# Work function of ZrSi (Pnma) versus thickness of a film with (100) faces: search for a target value

We search for the thickness of a film with (100) faces that brings the work function of ZrSi (Pnma) to 2.730 eV, within 0.010 eV, using PBEsol calculations in GPAW. The available settings are limited to 3.5, 6.9, 10.4 and 13.9 Å.

Starting at 6.9 Å, the result is 2.764 eV. Too high, and the direction is not yet known. A probe at 3.5 Å gives 3.111 eV. Going the other way, a run at 13.9 Å yields 2.708 eV. With the target bracketed by 6.9 Å and 13.9 Å, the run at 10.4 Å gives 2.734 eV. The target of 2.730 eV is reached at 10.4 Å, with 2.734 eV, after four runs.